**Biaxial strain in the (0001) plane as a handle on the in-plane stress of LaGaO3 (R-3c)**

What we want is the biaxial strain in the (0001) plane at which LaGaO3 (R-3c) has an in-plane stress of 4.040 GPa, give or take 0.500 GPa. To find it, we run PET-OMAD-S calculations in UPET. Before guessing, remember that the setting can only be -1.5, -0.75, +0.75 and +1.5 %, because those are the runs we are able to do.

We start at +0.75 % and get 2.452 GPa.

Here is the reasoning. The value is too low, and more stretching needs more tensile stress. Following that, we pick +1.5 % and get 3.906 GPa. Here the result is inside the tolerance, and the search is done after two runs.